## Target band gap for LaNbSi2O8 (I-4m2): search over biaxial strain in the (001) plane

The aim is to find the biaxial strain in the (001) plane at which the band gap of LaNbSi2O8 (I-4m2) reaches 2.22 eV, within 0.01 eV. This is determined by calculations with PBEsol in ABINIT. The geometries used here had been relaxed with PBE. Runs can be performed at 0, +0.75, +1.5 and +2.25 %, and at no other setting.

The first run, at 0 %, gives 2.29 eV.

The first run used the extreme setting at one end of the available range, and its value was already too high. Only settings on one side of it could therefore bring the value down, and the next run used +1.5 %, which gave 2.22 eV. This lies within the tolerance of the target value, and the search ends here.